### Finding the biaxial strain in the (010) plane at which Ni3Sn2Bi2 (Cm) reaches a target mean nearest-neighbour distance

At which biaxial strain in the (010) plane does the mean nearest-neighbour distance of Ni3Sn2Bi2 (Cm) come to 2.653 Å, within 0.001 Å? This was determined from MACE-MPA-0 calculations in MACE 0.3.16. Only the settings -3, -2, -1 and 0 % are accessible in the present set of runs.

A first calculation at -1 % results in 2.662 Å. At this stage the result was too high. It is known that stretching a crystal usually moves its atoms apart, so -2 % was chosen next, giving 2.652 Å. The result agrees with the target of 2.653 Å within the tolerance, so the search stopped here. The interpolated setting for exactly 2.653 Å is about -1.90 %.